**Searching crystals that contain lead for a target Fermi velocity**

This record asks which of 9 crystals that contain lead has a Fermi velocity of 6.56 ×10⁵ m/s, to within 0.09 ×10⁵ m/s. The Fermi velocity is calculated for one candidate at a time with WC in FLEUR. The crystal structures had been relaxed beforehand with r2SCAN, not with the method used for these calculations. Each candidate's mean atomic mass, known in advance, is as follows.

```
candidate  structure  mean atomic mass (u)
Fe2PtPb        F-43m                128.49
BaMg2Pb       P4/mmm                 98.28
SrMg2Pb       P4/mmm                 85.86
CaMg2Pb       P4/mmm                 73.97
HgPbSeS       P4/mmm                129.71
PbSe       CsCl type                143.09
ZnPbSeS       P4/mmm                 95.90
BaPbNCl         Pmm2                 98.50
MnCo2Pb      Heusler                 95.00
```

Earlier results for crystals that contain lead show that those with a higher mean atomic mass mostly have a lower Fermi velocity, and this guided the choice of candidates.

The first candidate is BaPbNCl, with a Fermi velocity of 3.77 ×10⁵ m/s.

To bring the value up, a candidate with a lower mean atomic mass is needed. CaMg2Pb, whose mean atomic mass is 73.97 u, gives 6.62 ×10⁵ m/s.

This crystal is therefore the one sought, and the search ends here.